The task is to find which of 9 crystals of the Cu3Au type reaches a shear modulus of 64.8 GPa ±6.0 GPa. Candidates are run one by one with MACE-MPA-0 in MACE. Here are the candidates with their volume per atom, taken from earlier calculations:

```
candidate  volume per atom (Å³)
FeNi3                      11.2
TaIr3                      15.1
PtIr3                      14.6
GaPt3                      15.3
LaSn3                      27.7
NiIr3                      13.8
K3Sr                       68.4
CeZr3                      24.4
PdIr3                      14.5
```

For crystals of the Cu3Au type, previous calculations show volume per atom and shear modulus mostly moving in opposite directions: a larger volume per atom, a lower shear modulus. The choice follows from that.

I started with TaIr3. Its shear modulus comes out as 222.1 GPa. Since the value is too high, the next candidate is LaSn3, whose volume per atom is larger (27.7 Å³). Result: 22.7 GPa. A straight line through the last two results puts the target at a volume per atom of about 25.0 Å³. Closest among those left is CeZr3 (24.4 Å³), which gives 19.3 GPa. CeZr3 breaks the rule of thumb and moves away from the target. The volume per atom isn't everything. As the value fell short of the target, GaPt3, whose volume per atom is smaller at 15.3 Å³, was calculated next and gave 63.8 GPa. This crystal fits, so the search stops.